We require a crystal, from 10 crystals of space group P-42_1m, whose elastic constant C44 is 100.07 GPa (tolerance 3.00 GPa). Each candidate is calculated in turn with SevenNet at the SevenNet-l3i5 level.

Previous calculations provide the volume per atom for each candidate, as follows.

\begin{tabular}{lr}
\hline
candidate & volume per atom (Å³) \\
\hline
SnSiO4 & 10.18 \\
HfSnO4 & 12.69 \\
HfSnS4 & 23.32 \\
TiVO4 & 10.50 \\
AlGaTeO6 & 10.36 \\
HfVO4 & 11.49 \\
MgZnF4 & 11.76 \\
Sr2CdSi2O7 & 15.37 \\
TiNbO4 & 11.54 \\
ZrGeO4 & 11.51 \\
\hline
\end{tabular}

Among crystals of space group P-42_1m, a larger volume per atom has generally gone with a lower elastic constant C44 in earlier results, and the search is steered accordingly.

The first candidate is SnSiO4, with an elastic constant C44 of 117.52 GPa.

Being too high, this points towards a larger volume per atom. The candidate MgZnF4, with a volume per atom of 11.76 Å³, gives 41.34 GPa.

From the last two results, a linear estimate puts the target at a volume per atom of roughly 10.54 Å³. Among those left, TiVO4 is nearest with 10.50 Å³. It yielded 69.90 GPa.

Next comes AlGaTeO6, chosen for its smaller volume per atom of 10.36 Å³ because the last result was too low, and it yields 111.72 GPa.

Search closed after four runs. On the results to date and the rule used to guide the search, the required crystal should have a volume per atom between 10.36 Å³ and 10.50 Å³. None of the candidates not yet tried falls within that range. The nearest result was that of AlGaTeO6, at 111.72 GPa.